The goal is a density of 6.682 g/cm³ for LaAlO3 (cubic perovskite), within 0.006 g/cm³. We vary the strain along [110] under uniaxial stress and calculate each setting with LDA in CP2K. The workflow accepts only 0, +1, +2 and +3 % as settings, so the answer has to come from this list.

The first run, at 0 %, gives 6.763 g/cm³. The current value is too high. Physics tells us that stretching a crystal usually lowers its density. On that basis we pick +2 % next and get 6.684 g/cm³. The run at +2 % gives 6.684 g/cm³ and so meets the target of 6.682 g/cm³.